Which of the 11 crystals that contain selenium reaches a longitudinal speed of sound of 4.45 km/s, within 0.07 km/s? To answer this, Stillinger-Weber calculations in LAMMPS are run for one candidate at a time.

For every candidate, the known mean atomic mass is given in the following table.

```
candidate            mean atomic mass (u)
Zn6Se5S (P3m1)                       68.3
Cd5Se2S3 (I-4m2)                     81.6
Zn5Te2SeS2 (I-4m2)                   72.5
Zn2Cd2TeSe3 (Fmm2)                   90.0
Zn4TeSe2S (I-42m)                    72.4
Cd6Hg2Te6SeS (R3m)                  122.0
Zn3Hg3Te4Se2 (P3m1)                 122.2
Cd6TeSe3S2 (P2)                      91.9
Zn2Hg2Se3S (Pm)                     100.1
Cd5Hg3SeS7 (P3m1)                    91.7
Zn8Se3S5 (P3m1)                      57.5
```

The choice draws on earlier results for crystals that contain selenium: those with a higher mean atomic mass mostly show a lower longitudinal speed of sound.

For Zn2Hg2Se3S, the first candidate, the longitudinal speed of sound comes out as 3.84 km/s. Too low. Next comes Cd5Se2S3, whose mean atomic mass is lower, at 81.6 u, and its result is 4.53 km/s. From a linear estimate through the last two results, the target lies near a mean atomic mass of 83.7 u. The closest remaining candidate is Zn2Cd2TeSe3, at 90.0 u, which gives 4.22 km/s. No remaining candidate has a mean atomic mass between 81.6 u and 90.0 u, which is where the results so far and the guiding rule put the wanted crystal. The search therefore ends without finding it. The nearest value was 4.53 km/s, obtained for Cd5Se2S3.